For WSi2 (I4/mmm), we want the pressure at which its mean nearest-neighbour distance equals 2.567 Å within 0.002 Å. Runs with r2SCAN in VASP 6.6.1 settle this. Only the settings 0, 5, 10, 15 and 20 GPa were available for the calculations.

The search begins at 0 GPa, with a result of 2.591 Å.

The value so far is too high. Since pressure usually brings the atoms closer together, the next setting should lie on the side that corrects this, so we try 5 GPa, which gives 2.579 Å.

A linear estimate from the last two runs puts the target near 10.0 GPa, so we run at 10 GPa, the closest setting available, and get 2.567 Å.

Since the result now agrees with the target within the tolerance, no further runs are needed.